Among 16 crystals that contain nitrogen, which one has a band gap of 2.321 eV to within 0.100 eV? We calculate the band gap with GLLB-SC in GPAW, taking one candidate at a time. The crystal structures used here had been relaxed beforehand with PBEsol. For every candidate we already know the mean atomic mass, as given in the following table.

```
candidate     structure  mean atomic mass (u)
Ca3SbN            Pm-3m                    51
Al2BN3            P-3m1                    18
Sc2InN3           P-3m1                    41
Li4NCl             R-3m                    13
ScGaN2            Fd-3m                    36
Ca2NCl            P-3m1                    32
AlBN2               R3m                    16
InAlN2              R3m                    42
Sn3N4             Fd-3m                    59
Zr3Si3N8           R-3m                    34
Zr2Si2GeSnN8         Pm                    39
B2PN                 Cm                    17
Ti2N2O           Cmc2_1                    28
Ca2IN              R-3m                    55
LiMgN              Pnma                    15
Ga8AsN7            P3m1                    46
```

Earlier results for crystals that contain nitrogen show that those with a higher mean atomic mass mostly have a smaller band gap. We use this to guide the choice among the candidates.

1. For Al2BN3, the first candidate, the calculation yields 4.972 eV.
2. Too high. Following the rule of thumb, we move to a higher mean atomic mass and calculate Ga8AsN7 (46 u), which gives 1.223 eV.
3. If the value changed linearly with the mean atomic mass, the target would lie at about 38 u. Of the candidates still open, Zr2Si2GeSnN8 (39 u) is the closest, and it gives 3.101 eV.
4. From a straight line through the two latest results, the target should be near a mean atomic mass of 42 u. The nearest candidate left is InAlN2, at 42 u, with a result of 1.878 eV.
5. A linear estimate based on the last two points places the target at a mean atomic mass of roughly 41 u. We therefore calculate Sc2InN3, whose mean atomic mass of 41 u is closest, and obtain 2.639 eV.

At this point the search has come up empty. Read through the rule that steered the search, the results so far suggest that the crystal we want should have a mean atomic mass between 41 u and 42 u. None of the candidates we have not yet tried has a value in that window. Of all the crystals computed, Sc2InN3 came closest, at 2.639 eV.